# Searching point defects in crystals that contain nitrogen for a given change in volume per atom

Our target is a change in volume per atom of 2.843 %, within 0.200 %, among 10 point defects in crystals that contain nitrogen. The change in volume per atom is calculated one crystal at a time with PET-OMAD-S in UPET. The table lists the distance to the site's neighbours of each candidate, as known from earlier calculations.

```
candidate  crystal structure                      defect  mean distance to neighbours (Å)
Zr2HfN3               I4/mmm   P-doped, cell of 30 atoms                             2.44
AlIn5N6                 P3m1  Sn-doped, cell of 36 atoms                             2.08
ZrTi2N3               I4/mmm  Sn-doped, cell of 30 atoms                             2.21
SiGe5N8                   Pm                      20% Al                             1.86
Ga2InN3               Cmc2_1                    12.5% Si                             1.80
AlGa2As2N               Imm2  Sn-doped, cell of 30 atoms                             2.54
TaNb4N5                P-6m2                      25% Bi                             2.68
Ta2W2CN3                P3m1   P-doped, cell of 32 atoms                             2.32
Zr4C3N                  R-3m                    6.25% Hf                             2.32
YNbN2               P6_3/mmc  Zr-doped, cell of 32 atoms                             2.28
```

Earlier results give a guide for point defects in crystals that contain nitrogen: when the distance to the site's neighbours is larger, the change in volume per atom is mostly larger as well.

First up is Sn-doped ZrTi2N3, with a change in volume per atom of 2.158 %.

The value is too low. Going to a larger distance to the site's neighbours, the next candidate is Zr-doped YNbN2 at 2.28 Å, giving 0.942 %.

This goes against the rule of thumb: Zr-doped YNbN2 takes us further from the target. The distance to the site's neighbours is only part of the story, so we keep looking. Since the result is below the target, we pick P-doped Zr2HfN3, with a larger distance to the site's neighbours of 2.44 Å. Result: 3.610 %.

The value is too high. Going to a smaller distance to the site's neighbours, the next candidate is P-doped Ta2W2CN3 at 2.32 Å, giving 2.848 %.

This is the crystal we were looking for, found after four runs.